## Sifting through crystals of space group P2 for a given band gap

Which of 13 crystals of space group P2 has a band gap of 3.43 eV, within 0.20 eV? Calculations with SCAN in VASP, one candidate at a time, can find out. Structural relaxation was done beforehand, with r2SCAN.

Known values of mean atomic mass for all candidates are collected below.

```
candidate	mean atomic mass (u)
TiNbWSi6	54.79
AlInAg2W4O16	56.20
ZrSiGeO6	31.99
Y2TaNbO8	48.30
ZrHf2SiO8	50.36
TiTaWSi6	64.57
HfSiO4	45.10
ZrHf2GeO8	54.07
LaYNb2O8	45.13
Lu2TaNbO8	62.65
SnSiO4	35.13
HfTiWSi6	64.30
ZrHf2TiO8	52.01
```

Previous results offer a hint for crystals of space group P2: where the mean atomic mass is higher, the band gap is mostly smaller.

To begin, Y2TaNbO8 is calculated. Its band gap is 4.03 eV. Since the value is above the target, ZrHf2TiO8 follows, its mean atomic mass of 52.01 u being higher. It returns 3.39 eV. Done: ZrHf2TiO8 gives 3.39 eV, which meets the target after two runs.